Which share of In replaced by Ga gives BaNaIn3P4 (P-43m) a volume per atom of 28.1 Å³, within 0.2 Å³? This is found by calculation, with PBE in VASP. The available settings are 0, 33.3, 66.7 and 100 %, and no others.

A first run is made at 66.7 %. It gives 27.5 Å³.

The value is below the target. With only one run the direction is unclear, so 100 % is tried next, giving 26.8 Å³.

On a linear estimate the target lies at about 38 %. The nearest setting that can be used is 33.3 %. It gives 28.6 Å³.

No setting meets the tolerance. The target of 28.1 Å³ lies between the results for 33.3 % and 66.7 %, which are neighbouring settings, but neither is close enough. The nearer is 33.3 %, at 28.6 Å³. A straight line between the two results reaches 28.1 Å³ at about 48 %.